Suppose we need a mean nearest-neighbour distance of 2.74 Å, within 0.04 Å, and have 14 crystals that contain scandium to choose from. Using PBEsol in VASP, we calculate the mean nearest-neighbour distance of one candidate after another. Each candidate's mean atomic mass is already available:

| candidate | mean atomic mass (u) |
|---|---|
| ScZn2InO5 (P6_3/mmc) | 41.2 |
| YScGa2N4 (P-42m) | 41.2 |
| Y3Sc4N7 (C2/m) | 38.9 |
| Y2Sc2Ga3N7 (Imm2) | 41.1 |
| CsSc2P2 (I4/mmm) | 57.0 |
| Sc2O3 (P6/mmm) | 27.6 |
| ScGaN2 (Pmn2_1) | 35.7 |
| ScHfSi (P6_3/mmc) | 83.8 |
| YSc7N8 (P2/m) | 32.2 |
| ScB3N4 (Amm2) | 16.7 |
| LaSc3P4 (Pm-3m) | 49.7 |
| ScAlO3 (Cm) | 24.0 |
| Sc2AlIn3N6 (Amm2) | 45.4 |
| YScAs2 (P4/mmm) | 70.9 |

We can use a trend from earlier results: in crystals that contain scandium, a higher mean atomic mass usually comes with a larger mean nearest-neighbour distance.

1. The first candidate is YScAs2, with a mean nearest-neighbour distance of 2.80 Å.
2. To come down, we choose LaSc3P4, whose mean atomic mass is lower, at 49.7 u. Its result is 2.74 Å.

That matches 2.74 Å closely enough, and we have found our crystal.